The aim is to identify the biaxial strain in the (0001) plane for which BiFeO3 (R3c) exhibits a density of 9.18 g/cm³ within 0.01 g/cm³. The calculations employ PBEsol as implemented in the unnamed code. Calculations could be carried out only at -1.5, -1, -0.5 and 0 %.

An initial calculation at 0 % yields 9.04 g/cm³. The current value is too low. As stretching a crystal usually lowers its density, the appropriate next setting is −1 %, for which the calculation returned 9.13 g/cm³. A linear estimate from the last two runs gives about −1.56 %. The nearest setting that can be used is −1.5 %, yielding 9.18 g/cm³. The result agrees with the target of 9.18 g/cm³ within the tolerance, which concludes the search.